### Finding the strain along [010] under uniaxial stress that gives KTlO (C2/m) a chosen density

Here we search for the strain along [010] under uniaxial stress that gives KTlO (C2/m) a density of 6.287 g/cm³, to within 0.006 g/cm³. The calculations are done with WC, using SIESTA. Before we look for an answer, keep in mind that calculations can only be run at a fixed set of settings, namely -3.6, -2.4, -1.2 and 0 %.

As a starting point we choose -1.2 %, and the calculation gives 6.199 g/cm³. At this point the result is too low. Here a basic fact helps us: stretching a crystal usually lowers its density. Following it, we choose -3.6 % for the next run and obtain 6.283 g/cm³. We have reached 6.287 g/cm³ within the tolerance, and the search ends here.